### Matching a wanted Young's modulus within a set of crystals of space group P-42m that contain antimony

We search 8 crystals of space group P-42m that contain antimony for a Young's modulus of 66 GPa, within 1 GPa, running PET-OMAD-S in UPET 0.3.1 for one candidate at a time.

For each candidate, the formation energy from earlier calculations is listed here.

```
candidate    formation energy (eV/atom)
Al2GaInSb4                      -0.0994
AlGa2InSb4                      -0.0993
In4SbAs2P                       -0.1452
Mg3Sb2As2P2                     -0.0938
Al4SbAs2P                       -0.3540
In4Sb2AsP                       -0.1074
Ga4SbAs2P                       -0.2555
Al4SbAsN2                       -0.4691
```

Earlier results for crystals of space group P-42m that contain antimony show that those with a higher formation energy mostly have a lower Young's modulus. We use this to guide the choice.

First up is Mg3Sb2As2P2, which gives 16 GPa. That's too low, so next is a crystal with a lower formation energy: Al4SbAs2P, at -0.3540 eV/atom. It gives 89 GPa. From the last two results, a linear estimate places the target at a formation energy of about -0.2720 eV/atom. Among the candidates left, Ga4SbAs2P with -0.2555 eV/atom is nearest. It gives 93 GPa. Contrary to the rule of thumb, Ga4SbAs2P takes us further from the target. The formation energy is clearly not the only factor, and we continue. Since the value exceeded the target, the next candidate was AlGa2InSb4, with a higher formation energy of -0.0993 eV/atom. Its result was 66 GPa. The result is close enough to 66 GPa, so we have found the crystal we were after.